# Determination of the biaxial strain in the (001) plane at which Ca4Sb2O (I4/mmm) attains a specified minimum direct gap

The biaxial strain in the (001) plane at which the minimum direct gap of Ca4Sb2O (I4/mmm) reaches 1.148 eV, within 0.005 eV, is sought. It is determined by calculations with PBE+D4 in CP2K. Only the settings -3, -2, -1 and 0 % can be used for runs.

The first run, at 0 %, gives 1.182 eV.

At the outermost setting used in the first run, the value came out too high, which leaves only the settings on one side. Of these, −1 % is taken next and gives 1.150 eV.

The tolerance is met, and no further runs are needed. In all, two runs were made.